The question was at which biaxial strain in the (001) plane the in-plane stress of VMo3C2 (Pc) comes to -10.89 GPa, within 1.00 GPa. We answered it with PBEsol calculations in VASP 6.6.1. Calculations are available only at -2, -1, +1 and +2 %.

The initial run at -1 % resulted in -5.42 GPa. So far the result is too high. It is known that more stretching needs more tensile stress. The search therefore moves to -2 %. There the value is -11.34 GPa. This lies within the tolerance of the target value. No further runs are needed.